I looked for the biaxial strain in the (0001) plane at which the in-plane stress of Mg2ZnO3 (P3m1) reaches 1.4 GPa, within 0.2 GPa, by calculating it with rigid-ion Morse in LAMMPS. Only -1.6, -0.8, +0.8 and +1.6 % can be used as settings.

Starting at +0.8 %, I obtain 1.0 GPa. The value so far is too low. Since more stretching needs more tensile stress, I moved to +1.6 %, which gave 1.5 GPa. That is close enough to the target of 1.4 GPa, and no further runs were needed.